The aim is to find, among 10 crystals of space group P1 that contain nitrogen, a crystal whose band gap comes to 0.6 eV within 0.1 eV. The band gap of one candidate at a time is calculated with PBEsol in VASP. The known mean atomic masses of the candidates are given in the table that follows.

| candidate | mean atomic mass (u) |
|---|---|
| YAlGaN3 | 37.9 |
| Al3GaB2N6 | 21.4 |
| Si4GeSnN8 | 29.7 |
| AlGaIn2N4 | 47.8 |
| Ga6AsP3N2 | 51.2 |
| HfSiGe2N4O2 | 44.0 |
| Ta3Nb3P2N4 | 78.3 |
| Ga5SbAs2N2 | 64.8 |
| Y2Sc4AlGaN8 | 35.4 |
| AlGaAsN | 46.4 |

Earlier results for crystals of space group P1 that contain nitrogen show that those with a higher mean atomic mass mostly have a smaller band gap, and this guided the choice of candidates.

For HfSiGe2N4O2, the first crystal tried, the result is 3.1 eV. The result is too high. A crystal with a higher mean atomic mass is chosen next, namely Ga5SbAs2N2, with 64.8 u, and the calculation gives 0.0 eV. Being below the target, this calls for a lower mean atomic mass. The next candidate is therefore AlGaIn2N4, whose mean atomic mass of 47.8 u leads to 0.5 eV. With this the search ended, since this crystal meets the target of 0.6 eV, after three runs in total.